Among 8 films with (0001) faces that contain molybdenum, we look for one with a surface energy within 0.10 J/m² of 3.14 J/m². Calculations with MACE-MPA-0 in MACE are run for one candidate at a time. We begin from earlier calculations, which give the following mean nearest-neighbour distance for the candidates.

| candidate | crystal structure | film | mean nearest-neighbour distance (Å) |
|---|---|---|---|
| MoSn2(0001) | P6_222 | 7.4 Å | 2.881 |
| Co3Mo(0001) | P6_3/mmc | 6.0 Å | 2.497 |
| W3Mo(0001) | R-3m | 4.6 Å | 2.539 |
| MoSiSn(0001) | P3_212 | 9.3 Å | 2.622 |
| WMo2(0001) | CdI2 type | 5.4 Å | 2.542 |
| WMo3(0001) | R-3m | 3.6 Å | 2.473 |
| W4Mo(0001) | R-3m | 4.5 Å | 2.547 |
| MoPb2(0001) | P6_222 | 7.6 Å | 2.967 |

Earlier results for films with (0001) faces that contain molybdenum show that those with a larger mean nearest-neighbour distance mostly have a lower surface energy. This guides the choice.

1. The search starts with MoPb2(0001), which gives 0.50 J/m².
2. The result is below the target. We therefore turn to a crystal with a smaller mean nearest-neighbour distance, namely MoSiSn(0001) (2.622 Å), and obtain 0.82 J/m².
3. This is too low, so the next candidate should have a smaller mean nearest-neighbour distance: WMo3(0001), with 2.473 Å. It gives 3.09 J/m².

Its value matches the target of 3.14 J/m² within the tolerance, and the search stops after three runs.